**Finding the biaxial strain in the (001) plane that gives BaSe (rock salt) a chosen density**

We look for the biaxial strain in the (001) plane that gives BaSe (rock salt) a density of 5.08 g/cm³, to within 0.01 g/cm³. Each run is a PBEsol calculation in GPAW. For this search, the available settings are -1, -0.5, 0, +0.5 and +1 %. Values in between cannot be calculated.

At -0.5 %, the first run gives 5.12 g/cm³. We know that stretching a crystal usually lowers its density. The current value is too high. This points to 0 % as the next setting. The result is 5.08 g/cm³. That is close enough to 5.08 g/cm³. The search stops after two runs.